## Finding a crystal with a chosen minimum optical phonon frequency among crystals of space group R3m that contain selenium

There are 9 crystals of space group R3m that contain selenium to choose from. We want one whose minimum optical phonon frequency is 37.05 cm⁻¹, within 0.80 cm⁻¹, and we calculate one candidate at a time with rev-vdW-DF2 in VASP.

The bulk modulus of each candidate has been calculated before. These results are collected below.

| candidate | bulk modulus (GPa) |
|---|---|
| GaInSe2 | 27.1 |
| Al2TeSe | 26.8 |
| In2TeSe | 23.9 |
| Al2SeS | 32.3 |
| InSe | 25.8 |
| ZnSnSeS | 27.1 |
| ScSbSe3 | 37.3 |
| Ga2TeSe | 26.8 |
| BiSbSe3 | 36.8 |

For crystals of space group R3m that contain selenium, earlier results suggest a pattern. Where the bulk modulus is higher, the minimum optical phonon frequency is mostly higher as well. We let this guide the search.

The first candidate is In2TeSe, which gives 34.64 cm⁻¹.

The result falls short of the target. So we look for a higher bulk modulus and take Al2TeSe, with 26.8 GPa. Its result is 54.95 cm⁻¹.

A linear estimate from the last two results points to a bulk modulus of about 24.2 GPa. Among the remaining crystals, InSe is closest at 25.8 GPa, and it yields 37.14 cm⁻¹.

This is within the tolerance of the target, so this crystal is the one we were looking for.